We asked at which biaxial strain in the (010) plane the electronic permittivity of Cu2SiS3 (Cmc2_1) reaches 7.893, to within 0.008, and answered this with r2SCAN calculations in the unnamed code. The setting can take only the values 0, +0.75, +1.5 and +2.25 %, and no other values were available for the calculations.

The search begins at 0 %, with a result of 7.817. Because the first run was made at an extreme setting and its value came out too low, the search can move in one direction only. With +0.75 %, the result is 7.841. Fitting a straight line to the last two points gives an estimate of about +2.37 %. The next run is at the nearest available setting, +2.25 %, and gives 7.917. A straight line through the last two runs reaches the target at about +1.78 %. The nearest available setting is +1.5 %, which gives 7.875. None of the settings reaches the target of 7.893 within the tolerance. It lies between the results for the neighbours +1.5 % and +2.25 %. Of these, +1.5 % is closer, giving 7.875, and a straight line between the two results reaches the target at about +1.82 %.